A target density of states near the Fermi level among films that contain palladium

This exercise looks for a density of states near the Fermi level of 0.26 states/eV per atom, within 0.03 states/eV per atom, among 10 films that contain palladium. Candidates are run one after the other with PBE in CP2K 2026.2.

The following table gives the mean nearest-neighbour distance of the candidates, taken from earlier calculations.

| candidate | crystal structure | film | mean nearest-neighbour distance (Å) |
|---|---|---|---|
| NiPdSiGe(110) | Pmm2 | 9.3 Å | 2.429 |
| AuPdPt3(100) | – | 8 Å, Au at the surface | 2.710 |
| Ti2PdPt(100) | – | 9 Å, Pd at the surface | 2.697 |
| TiPdSi2(100) | P2_1/m | 9.7 Å | 2.454 |
| LiPd(110) | CsCl type | 4.2 Å | 2.652 |
| AlPd4Si3(100) | – | 11 Å, Al at the surface | 2.448 |
| PdSn(100) | – | 9 Å, Sn at the surface | 2.732 |
| NiPd2IrGe2(010) | P2_1/m | 3.8 Å | 2.483 |
| PdTeSe(010) | C2/m | 7.9 Å | 2.552 |
| Pd2SiGe(001) | P2_1 | 16.1 Å | 2.465 |

Within films that contain palladium, earlier results show that the density of states near the Fermi level is mostly higher when the mean nearest-neighbour distance is larger. Candidates are chosen with this in mind.

1. For Ti2PdPt(100), the first candidate, the calculation gives 1.24 states/eV per atom.
2. We need a lower value and therefore a smaller mean nearest-neighbour distance. The next candidate, NiPdSiGe(110) (2.429 Å), yields 0.27 states/eV per atom.

This is the crystal the search was looking for.